## Screening crystals of three elements for a target minimum direct gap

This page tracks a search through 9 crystals of three elements for a minimum direct gap of 3.6 eV within 0.1 eV, with each candidate calculated separately in Quantum ESPRESSO at the AM05 level. Before these calculations, all structures were relaxed with PBEsol. The following table lists the mean atomic mass of all candidates, which is already available.

```
candidate  structure  mean atomic mass (u)
TiSiO4          P2_1                 23.32
LiAu7O4         C2/m                120.81
HfSnO4          Cmmm                 60.20
HfSi2O6         C222                 36.74
La2MoO6        I-42m                 52.20
WMoO6           Pmm2                 46.97
MgCd4Te5         R3m                111.19
LaCuO2          R-3m                 58.61
LaNbO4          C2/c                 49.30
```

Among crystals of three elements, a higher mean atomic mass has mostly gone together with a smaller minimum direct gap in earlier results. We use this to choose the next candidate.

1. Starting with LaCuO2, the minimum direct gap is 2.4 eV.
2. Below target. A candidate with a lower mean atomic mass is taken: HfSi2O6, mean atomic mass = 36.74 u, giving 5.3 eV.
3. A straight line through the last two results puts the target at a mean atomic mass of about 49.56 u. Of the remaining candidates, LaNbO4 comes nearest with 49.30 u, and it gives 3.8 eV.
4. From a straight line through the previous two points, the target should correspond to a mean atomic mass near 50.97 u. La2MoO6, with 52.20 u, is the closest candidate left and comes out at 3.7 eV.

This is the crystal we were looking for, so the search ends here, after four runs.